For PtRu7 (Fmm2), I determine with PET-MAD-S 1.6 calculations in UPET the strain along [010] under uniaxial stress at which the uniaxial stress comes to -10.15 GPa within 0.90 GPa. Only the settings -2, -1, +1 and +2 % could be computed, so the answer has to be chosen from among them.

A first calculation at -1 % results in -4.59 GPa. At this point my result was too high. It is known that more stretching needs more tensile stress, so the next setting I chose was -2 %, and it yielded -9.66 GPa. This is close enough to -10.15 GPa to meet the tolerance, and I stopped there.